I want to find the share of S replaced by Se at which the volume per atom of BiSI (Pnma) reaches 35.0 Å³, within 0.1 Å³, using PET-MAD-S 1.6 calculations in UPET. Runs are possible at 0, 25, 50, 75 and 100 % and at no other setting.

The first run, at 0 %, gives 32.5 Å³. My starting point was already at the end of the range, and the result there was too low. That leaves only one direction to go, so the next run was 50 %, which gave 33.9 Å³.

A straight line through the last two runs reaches the target at about 89 %. The nearest setting available is 100 %, which gives 35.0 Å³. Close enough to 35.0 Å³. Search done.